For AcClO (P4/nmm), which share of Cl replaced by Br gives an electronic permittivity of 4.46? A result within 0.02 counts. We find out with PBEsol in the unnamed plane-wave code. Only a fixed set of settings can be run: 0, 25, 50, 75 and 100 %.

We start at 25 %. The result is 4.26. The result is too low. To see which way to go, we need a second run. At 75 % we get 4.46. The search ends here, after two runs, since this result meets the target within the tolerance.